Target: a mean nearest-neighbour distance of 2.6317 Å for MoTeSe (P-6m2), within 0.0009 Å. To get there, the biaxial strain in the (0001) plane is changed and each run is calculated in VASP with rev-vdW-DF2. Calculations are limited to -3, -2, -1 and 0 %.

The first setting tried is 0 %, which gives 2.6385 Å. Current value too high. As stretching a crystal usually moves its atoms apart, −2 % is the setting to try now. It gives 2.6263 Å. Drawing a straight line through the two latest results points to roughly −1.1 %. At −1 %, the nearest setting, the value is 2.6322 Å. This meets the target of 2.6317 Å. Search ends.

In the order they were carried out, the runs were as follows.

| strain (%) | mean nearest-neighbour distance (Å) |
|---|---|
| 0 | 2.6385 |
| −2 | 2.6263 |
| −1 | 2.6322 |